At which biaxial strain in the (001) plane does the band gap of Si2GeN4 (Cc) reach 3.577 eV, within 0.003 eV? We answer this with PBE+D3(BJ) calculations in GPAW. Before these calculations, we relax the crystal structures with PBEsol. We can run the calculation only at -2.25, -1.5, -0.75 and 0 %.

A first calculation at −1.5 % returns 3.568 eV. The value falls short of the target, and one point alone gives no direction. We therefore run at 0 % and find 3.429 eV. The step takes us further from the target, so we reverse direction and calculate at −2.25 %. This gives 3.576 eV. The result is close enough to the target of 3.577 eV, so no further run is needed.